## Tuning the density of VMn (CsCl type) by changing the biaxial strain in the (001) plane

We searched for the biaxial strain in the (001) plane at which VMn (CsCl type) had a density of 7.54 g/cm³, allowing a deviation of 0.02 g/cm³. All runs used PBE in SIESTA 5.4.2. We restricted ourselves to -3, -2, -1 and 0 %, because no calculations could be carried out at any other setting.

At 0 %, the first calculation gave 7.38 g/cm³. We were too low at this stage. Since stretching a crystal usually lowers its density, we moved to -2 %, on the side that should correct this. That run gave 7.61 g/cm³.

A straight line through the last two runs reached the target at about -1.4 %. The nearest setting available was -1 %, which gave 7.49 g/cm³. No available setting gave a value within the tolerance. The target of 7.54 g/cm³ was between the results for -2 % and -1 %, and since these two were neighbours, there was nothing left to test between them. We recorded -1 % as the closest, with 7.49 g/cm³, and noted that a straight line between the two results crossed the target at about -1.4 %.